The question addressed here is which pressure gives ReMoTe4 (P-6m2) a mean nearest-neighbour distance of 2.743 Å, to within 0.002 Å. Runs are carried out with rVV10 in the unnamed plane-wave code. Calculations can be run only at the following settings: 0, 1.5, 3 and 6 GPa.

Run one is made at 0 GPa and gives 2.753 Å. The value so far is too high. Since pressure usually brings the atoms closer together, the next setting lies on the side this indicates, and 3 GPa gives 2.735 Å. Fitting a straight line to the last two results puts the target at roughly 1.7 GPa. The closest setting that can be used is 1.5 GPa, and it gives 2.744 Å. That lies within tolerance of the target of 2.743 Å, and the search stops after three runs.